Among 12 films that contain aluminium, I looked for one with an electron affinity of 2.97 eV to within 0.09 eV. The calculations were done with r2SCAN in VASP 6.6.1, one candidate at a time.

Earlier calculations give the mean nearest-neighbour distance for every candidate, as follows:

```
candidate,crystal structure,film,mean nearest-neighbour distance (Å)
AlGaPN(11-20),P3m1,5.2 Å,1.981
Al3As2P(110),–,"12 Å, P at the surface",2.393
Al2BAsP2(100),Imm2,9.2 Å,2.115
Al5SbAs2P2(010),Imm2,4.0 Å,2.363
Al2In3As3P2(11-20),R3m,6.2 Å,2.451
Al4SbAsP2(11-20),R3m,4.1 Å,2.345
AlB2N3(010),Cc,8.0 Å,1.505
Al2GaB3N6(10-10),P31m,8.6 Å,1.594
Al4PN3(11-20),P3m1,6.5 Å,1.879
AlBSbN(11-20),P3m1,3.4 Å,1.719
AlGa4Sb5(100),Imm2,8.7 Å,2.646
Al4GaAs5(010),Cm,6.0 Å,2.436
```

The choice was guided by earlier results for films that contain aluminium, where those with a larger mean nearest-neighbour distance mostly had a larger electron affinity. First came AlGaPN(11-20). Its electron affinity came out at 4.06 eV. The value is too high, so the next choice was AlB2N3(010), whose mean nearest-neighbour distance is smaller at 1.505 Å. It came out at 2.49 eV. A linear estimate from the last two results points to a mean nearest-neighbour distance of about 1.651 Å. I took Al2GaB3N6(10-10), the nearest of those left with 1.594 Å, and got 2.20 eV. The result for Al2GaB3N6(10-10) did not follow the rule of thumb and moved away from the target. The mean nearest-neighbour distance is clearly not the only thing that matters, so I kept going. Since the result is below the target, I moved to a larger mean nearest-neighbour distance and took Al4PN3(11-20) (1.879 Å), which gave 3.13 eV. The linear estimate from the last two results is a mean nearest-neighbour distance of about 1.830 Å. The remaining candidate nearest to that is AlBSbN(11-20), at 1.719 Å, and it gave 3.01 eV. Since that is close enough to 2.97 eV, this crystal is the one the search was meant to find, and the search ends after five runs.